The question is at what biaxial strain in the (100) plane the minimum direct gap of W4Se5S3 (Cm) equals 1.771 eV, give or take 0.010 eV. Each run is an HSE06+D3(BJ) calculation in the unnamed plane-wave code. The crystal structures were relaxed beforehand with PBE+D3(BJ). Only a fixed set of settings can be run here: -3.6, -2.4, -1.2 and 0 %.

Run one is at -2.4 % and yields 1.698 eV. That is too low. One run alone does not tell which way to go, so the next is at 0 %. It gives 1.841 eV.

A linear estimate from the last two points puts the target near -1.2 %. We run the closest available setting, -1.2 %, and get 1.771 eV. Close enough to the target of 1.771 eV. The search ends after three runs.